**Band gap of crystals that contain gallium: search for a target value**

This section searches 8 crystals that contain gallium for a band gap of 1.722 eV, within 0.070 eV. Calculations are done individually with VASP 6.6.1, using r2SCAN. The crystal structures had been relaxed with PBEsol before these calculations.

The table below gives the mean atomic mass for each candidate.

| candidate | structure | mean atomic mass (u) |
|---|---|---|
| Lu3GaN4 | Pm-3m | 81.3 |
| Sc2Ga3Sb5 | Imm2 | 90.8 |
| GaCo3N | Pm-3m | 52.1 |
| AlGaCu2O4 | P-3m1 | 36.0 |
| AlGa2N3 | P-3m1 | 34.7 |
| AlGa4As3P2 | R3m | 59.3 |
| GaAlN2 | P4/mmm | 31.2 |
| AlGa2Sb2As | Cm | 80.8 |

For crystals that contain gallium, earlier results indicate that a higher mean atomic mass mostly goes with a smaller band gap. The next candidate is chosen on this basis. Lu3GaN4 is calculated first and gives 0.000 eV. Since the value is below the target, GaAlN2 is chosen next for its lower mean atomic mass of 31.2 u. It yields 1.682 eV. With this result the target of 1.722 eV is met. This is the crystal sought.